Calculations with PBE+D3(BJ) in GPAW are used to find, among 9 crystals of space group P-3m1, one whose density equals 8.513 g/cm³ within 0.100 g/cm³. One candidate is calculated at a time. The mean atomic mass of each candidate is already known and is listed below.

```
candidate  mean atomic mass (u)
ZrSnS4                     56.4
TaSn2S6                    67.9
TaSn2Te6                  131.6
TaSn2Se6                   99.1
GeSn4Se10                  89.1
PtSeS                     102.0
Nb3VSe4S4                  64.5
ZrPt3Se8                  109.0
ZrSn3Se8                   89.9
```

Among crystals of space group P-3m1, a higher mean atomic mass has mostly gone with a higher density in earlier results, and the search uses this as a guide. Calculated first, TaSn2S6 has a density of 5.340 g/cm³. Since the result is below target, ZrPt3Se8 is chosen for its higher mean atomic mass of 109.0 u. It gives 8.511 g/cm³. The result is close enough to 8.513 g/cm³, so this is the crystal that was looked for. The search took two runs.